# Choosing the thickness of a film with (110) faces for a target ionisation energy in Ti2N2O (Cmc2_1)

This section looks for the thickness of a film with (110) faces that brings the ionisation energy of Ti2N2O (Cmc2_1) to 4.884 eV within 0.010 eV. Each run is a PBEsol calculation in VASP. The settings we are able to run are 5.1, 10.3, 15.4 and 20.5 Å, and no others.

We start at 20.5 Å and get 4.659 eV.

The first run, at the outermost setting, gave a value that is too low. With that, the search can only move in one direction. Next comes 15.4 Å, with a result of 4.689 eV.

The last step went the right way but not far enough, so we go further, to 10.3 Å. That gives 4.741 eV.

The direction was right but the step was too small. Going on to 5.1 Å, we get 4.885 eV.

This value is close enough to the target, and we stop after four runs.

The following table gives each run mentioned so far, in the order in which it was made.

\begin{tabular}{lr}
\hline
thickness (Å) & ionisation energy (eV) \\
\hline
20.5 & 4.659 \\
15.4 & 4.689 \\
10.3 & 4.741 \\
5.1 & 4.885 \\
\hline
\end{tabular}